Among 15 crystals that contain titanium, I search for a bulk modulus of 199.5 GPa within 5.0 GPa, using PET-OMAD-S in UPET 0.3.1 for one candidate after another. For each candidate, the formation energy is available from earlier calculations:

| candidate | structure | formation energy (eV/atom) |
|---|---|---|
| TiPtSi2 | P2_1/m | −0.64 |
| Ti4MoN5 | R-3m | −1.63 |
| Ti3CN2 | P-3m1 | −1.66 |
| TiGa2Ag | P4/mmm | −0.33 |
| HfTi3CN | Amm2 | −1.07 |
| ZrHfTiN3 | P3m1 | −1.94 |
| MgTi3B8 | P6/mmm | −0.86 |
| TiMoSiGe | P3m1 | −0.37 |
| TiNbCN | I-4m2 | −1.23 |
| Ti2Nb2C3N | I4/mmm | −1.01 |
| Ti4VC5 | R-3m | −0.86 |
| MgTiAl2N4 | P-6m2 | −1.20 |
| ZrTiV2Si4 | Pm | −0.65 |
| TiNb3Si2C6 | P3m1 | 0.01 |
| Ti2TaW3 | P3m1 | −0.06 |

Among crystals that contain titanium, those with a higher formation energy have mostly shown a lower bulk modulus in earlier results. I relied on this when selecting candidates.

Starting with TiMoSiGe, I obtain a bulk modulus of 145.8 GPa. Since the value is below the target, I choose Ti2Nb2C3N, whose formation energy is lower at −1.01 eV/atom. Its result is 266.9 GPa. The last two results, joined by a straight line, suggest a formation energy of about −0.65 eV/atom. I take ZrTiV2Si4 (−0.65 eV/atom) as the nearest candidate left and get 156.4 GPa. Too low, so next comes MgTi3B8 with a lower formation energy of −0.86 eV/atom, giving 204.3 GPa. It matches the target of 199.5 GPa, so the search ends with this crystal.